Which pressure gives MgAu (CsCl type) a mean nearest-neighbour distance of 2.82 Å, within 0.01 Å? Runs with PBEsol in VASP settle this. The runs are restricted to 0, 4, 8 and 12 GPa, and no other settings are available.

At 8 GPa the result is 2.75 Å. The current result is too low. Given that pressure usually brings the atoms closer together, 4 GPa is the sensible next choice, and it yields 2.78 Å.

A linear estimate from the last two runs puts the target near −1.3 GPa. We take the closest setting, 0 GPa, and obtain 2.82 Å. That lies within the tolerance, and the search is complete after three runs.